Which of 11 selenium-doped crystals has a change in volume per atom of 2.813 %, within 0.200 %? The change in volume per atom is calculated for one candidate at a time, with PBEsol in the unnamed plane-wave code. Earlier calculations report the distance to the site's neighbours for all candidates. The values are collected in the following table.

| candidate | crystal structure | defect | mean distance to neighbours (Å) |
|---|---|---|---|
| CdSiP2 | I-42d | Se-doped, cell of 40 atoms | 2.6320 |
| V5S4 | I4/m | Se-doped, cell of 27 atoms | 2.4763 |
| Cs3Rb3IBr2Cl3 | Cmm2 | Se-doped, cell of 36 atoms | 3.8440 |
| Al2Ga2As3P | P-4m2 | Se-doped, cell of 32 atoms | 2.5432 |
| TiAl2O5 | Cmcm | Se-doped, cell of 48 atoms | 2.3540 |
| Y2O3 | Ia-3 | Se-doped, cell of 40 atoms | 2.6616 |
| CdS | wurtzite | Se-doped, cell of 36 atoms | 2.6135 |
| ZnGaNO | Pca2_1 | Se-doped, cell of 32 atoms | 2.3715 |
| FeP | Pnma | Se-doped, +4.5% biaxial strain in the (001) plane, cell of 32 atoms | 2.3685 |
| Mg2GeO4 | spinel | Se-doped, cell of 56 atoms | 2.1871 |
| Ga6In2Sb3As5 | P3m1 | Se-doped, cell of 48 atoms | 2.6495 |

Among selenium-doped crystals, a larger distance to the site's neighbours mostly goes with a smaller change in volume per atom. This follows from earlier results and guides the search. The search begins with Se-doped Mg2GeO4. Its change in volume per atom is 3.473 %. Since the value is too high, we move to a larger distance to the site's neighbours. The candidate is Se-doped TiAl2O5 (2.3540 Å), which gives 4.663 %. Se-doped TiAl2O5 does not follow the rule of thumb. Its result lies further from the target, which shows that the distance to the site's neighbours is not all that counts. The search continues. Since the value is too high, we move to a larger distance to the site's neighbours. The candidate is Se-doped Y2O3 (2.6616 Å), which gives 2.804 %. This matches the target of 2.813 %. The search stops with this crystal.